## Reaching a set transverse strain in KScO2 (R-3m) by varying the strain along [1-100] under uniaxial stress

Which strain along [1-100] under uniaxial stress puts the transverse strain of KScO2 (R-3m) at -0.25 %, within 0.06 %? Calculations with PET-MAD-S 1.6 in UPET settle it. Runs are only available at -3, -1.5, +1.5 and +3 %.

Starting at -3 %: 0.61 %. So far the result is too high. Because a crystal that is stretched in one direction usually shrinks across it, the setting moves to -1.5 %, which gives 0.30 %. A straight line through the last two runs reaches the target at about +1.2 %. The nearest available setting is +1.5 %, which gives -0.28 %. Close enough to -0.25 %, so that ends the search after three runs.